At which biaxial strain in the (110) plane does the density of Ta3Ga2 (P4/mbm) reach 13.842 g/cm³, within 0.030 g/cm³? Calculations with PBE in VASP 6.6.1 answer this. The choice is limited to -2, -1, 0, +1 and +2 %, since these are the only settings at which runs can be made.

The first run, at -1 %, gives 13.694 g/cm³.

It is known that stretching a crystal usually lowers its density. As the value obtained so far is too low, the search moves to -2 %, and the result there is 13.862 g/cm³.

The result lies within the tolerance, and the search stops here.

Interpolated between the runs, the setting that gives exactly 13.842 g/cm³ is close to -1.88 %.